A survey of crystals of four elements for a chosen mean nearest-neighbour distance

The task is to find, among 13 crystals of four elements, a crystal with a mean nearest-neighbour distance of 2.59 Å, give or take 0.03 Å. Calculations with PBEsol, carried out in VASP 6.6.1, are made for one candidate after another. Each candidate's mean atomic mass, known beforehand, appears in the table that follows.

```
candidate   structure  mean atomic mass (u)
HgPbTeS          Pmm2                141.86
CsYCdSe3         Cmcm                 95.19
Al4GaAs2P3         P1                 42.04
YGaNi3Bi        P-6m2                 90.61
HfZn2SnO6      P2_1/c                 52.40
In2CuSbS2       I-4m2                 79.84
MgZn2SeS2        Imm2                 49.69
CsAlC2O6          R-3                 27.99
HfTi2TaSi4         Pm                 70.94
Y3GeN3O2         Fmm2                 45.93
ZnCd3SeS3          Pm                 72.22
LiCd5O3F5         R3m                 50.86
LaAl2FeO6       Fm-3m                 34.47
```

In earlier results for crystals of four elements, a higher mean atomic mass has mostly been accompanied by a larger mean nearest-neighbour distance. We use this trend to decide which of the candidates to examine. Taking MgZn2SeS2 first, we obtain 2.37 Å. Because the last value is too low, the next candidate should have a higher mean atomic mass. ZnCd3SeS3, at 72.22 u, is chosen and yields 2.44 Å. The result falls short of the target. We therefore choose YGaNi3Bi, with its higher mean atomic mass of 90.61 u, and the calculation gives 2.57 Å. With that, the search is over, since this crystal matches the target within the tolerance after three runs.